# On the choice of pressure that gives GaInO3 (R-3) a desired band gap

This section follows a search for the pressure that gives GaInO3 (R-3) a band gap of 3.29 eV, within 0.04 eV, the band gap being calculated with G0W0@PBE in VASP. The geometries on which these values rest were obtained earlier by relaxation with PBEsol. Only the settings 0, 4, 8 and 16 GPa are open to calculation, which means that the value in question has to be located within this fixed set.

The first run, at 0 GPa, gives 3.07 eV.

The search began at an end of the available settings, where the result proved too low. With every remaining option on the opposite side, the natural next step was 8 GPa, and it produced 3.49 eV.

Drawing a straight line through the last two points, one expects the target near 4.2 GPa. The run at 4 GPa, the nearest setting to this, yields 3.29 eV.

That is close enough to 3.29 eV, so no further run is needed.

A complete record of the runs, listed in the order of their execution, is given in the table below.

| pressure (GPa) | band gap (eV) |
|---|---|
| 0 | 3.07 |
| 8 | 3.49 |
| 4 | 3.29 |